Reaching a target density in HfVSiC (R3m) by adjusting the pressure

The target is a density of 8.8 g/cm³ for HfVSiC (R3m), with a tolerance of 0.1 g/cm³. Runs with PBEsol in GPAW are made at different values of the pressure until it is met. No settings other than 0, 5, 10 and 20 GPa can be run.

A first run at 0 GPa gives 8.4 g/cm³.

Because pressure raises the density, the search can respond to a value that is too low in a definite way. It continues with 5 GPa. That run gives 8.6 g/cm³.

Drawing a straight line through the two latest points places the target near 10.0 GPa. The run is made at 10 GPa, the nearest available setting, and gives 8.8 g/cm³.

The target of 8.8 g/cm³ is thus met within the tolerance. The search ends after three runs.